One candidate at a time, PET-OMat-S calculations in UPET give the maximum zone-centre phonon frequency without LO shift of 14 crystals of three elements, until one reaches 557 cm⁻¹ within 30 cm⁻¹. Each candidate's mean atomic mass is available in advance and appears in the table below.

| candidate | structure | mean atomic mass (u) |
|---|---|---|
| Zr3Hf2In | P-6m2 | 124.2 |
| Ta2Nb3N5 | C2/m | 71.1 |
| ZrSi5N8 | I-4 | 24.6 |
| Cd5Se4S | Imm2 | 91.0 |
| Sc2BN3 | C2/m | 23.8 |
| TaWO5 | Pmma | 63.5 |
| Sc3Ta3Cd2 | P-4m2 | 112.8 |
| Zn3Pt3As2 | Pmm2 | 116.4 |
| Si2Ge3Sn | C222 | 65.5 |
| Si2Ge3Sn | Imm2 | 65.5 |
| In2BAs3 | Imm2 | 77.5 |
| RuWO5 | Amm2 | 52.1 |
| SiGe5N8 | Pm | 35.9 |
| Si2N2O | Cmc2_1 | 20.0 |

Among crystals of three elements, a higher mean atomic mass mostly goes with a lower maximum zone-centre phonon frequency without LO shift, according to earlier results. This guides the choice of candidates.

The first run, for Zn3Pt3As2, yields a maximum zone-centre phonon frequency without LO shift of 200 cm⁻¹. Since the value is below the target, a crystal with a lower mean atomic mass is chosen next. This is Cd5Se4S, at 91.0 u, and it gives 253 cm⁻¹. The result lies below the target. Next is TaWO5, whose mean atomic mass of 63.5 u is lower, and the calculation gives 856 cm⁻¹. Drawing a straight line through the last two results places the target near a mean atomic mass of 77.1 u. Next is In2BAs3 (77.5 u), which gives 575 cm⁻¹. That is within the tolerance, which ends the search with this crystal.